At what pressure does the maximum zone-centre phonon frequency without LO shift of AlPd (CsCl type) reach 262.21 cm⁻¹, within 3.00 cm⁻¹? We answer this with r2SCAN calculations in VASP. The settings open to us are limited to 0, 5, 10 and 20 GPa.

The first run, at 5 GPa, gives 255.92 cm⁻¹. This falls short of the target. To find the direction, a second run at 10 GPa was needed, and it gives 271.25 cm⁻¹. The target of 262.21 cm⁻¹ is bracketed by 5 GPa and 10 GPa, which sit next to each other among the settings. Neither result is within the tolerance. 5 GPa is the nearer, at 255.92 cm⁻¹, and a straight line between the two reaches the target at about 7.1 GPa.